The question addressed is which of 9 crystals of space group P6_3mc has a band gap of 6.37 eV, within 0.20 eV. The band gap is calculated one candidate at a time with GLLB-SC in GPAW. Relaxation of the crystal structures was carried out earlier with PBEsol. The mean atomic mass of each candidate is already known and is listed below.

| candidate | mean atomic mass (u) |
|---|---|
| HfSi2C3 | 45.1 |
| SiGeO4 | 27.5 |
| CuCSN | 30.4 |
| NbInC2 | 57.9 |
| ZrSi2C3 | 30.6 |
| SiGe | 50.4 |
| SiGe3 | 61.5 |
| MgS | 28.2 |
| GeC | 42.3 |

In choosing candidates, use is made of earlier results for crystals of space group P6_3mc, in which a smaller band gap was mostly found where the mean atomic mass was higher. A first calculation was made for NbInC2, giving 0.95 eV. The value is too low. The search moves to a lower mean atomic mass. For MgS, with 28.2 u, the result is 6.35 eV. This crystal is therefore taken to be the one sought, and the search is concluded after two runs.